**Biaxial strain in the (110) plane as a route to a target band gap in SiC (zinc blende)**

The biaxial strain in the (110) plane is varied until the band gap of SiC (zinc blende) comes to 1.548 eV, within 0.009 eV. The runs use r2SCAN in VASP 6.6.1. Runs can only be done at 0, +0.75, +1.5 and +2.25 %.

A first run at +1.5 % gives 1.602 eV. That is too high. One run does not show which way to go, so a second run is made at 0 %. It gives 1.724 eV. Drawing a straight line through the last two results puts the target near +2.16 %. The next run is at +2.25 %, the nearest setting available, and gives 1.547 eV. This is within the tolerance, and the search ends after three runs.